Among 9 crystals of space group Amm2, I looked for one with a mean nearest-neighbour distance of 2.138 Å to within 0.030 Å. The calculations were done with PBE in VASP, one candidate at a time.

For every candidate the mean atomic mass is already available, as shown in the following table.

```
candidate     mean atomic mass (u)
GaInAs2                       83.6
Zr3Hf2TiC2N4                  63.2
RbK3Ni2O4                     38.4
TaNbV2O10                     38.3
Zn4SeO3                       48.6
ZrTaSi4                       64.1
TiCrH                         33.6
CaZn3S4                       45.6
B4Sb3P                        54.9
```

What helps here is that, for crystals of space group Amm2, earlier results show a higher mean atomic mass mostly going with a larger mean nearest-neighbour distance. I picked candidates on that basis.

First came ZrTaSi4. Its mean nearest-neighbour distance came out at 2.556 Å. Since the result is above the target, I moved to a lower mean atomic mass and took RbK3Ni2O4 (38.4 u), which gave 2.137 Å. Since that is close enough to 2.138 Å, this crystal is the one the search was meant to find, and the search ends after two runs.